Problem: at which pressure does the effective electron mass of KSbF6 (P4_2/mcm) reach 0.900 mₑ, within 0.005 mₑ? We answer this with calculations using PBEsol in Quantum ESPRESSO. Only the settings 0, 2.5, 5 and 10 GPa are available for the calculations.

Step 1: run at 5 GPa. The value is 0.890 mₑ. We are below the target. To find the direction, we make a second run at 2.5 GPa. It yields 0.916 mₑ. No available setting meets the tolerance. The target 0.900 mₑ falls between the results for 2.5 GPa and 5 GPa, which are neighbours. We report 5 GPa as the closest, giving 0.890 mₑ. Linear interpolation puts the target near 4.0 GPa.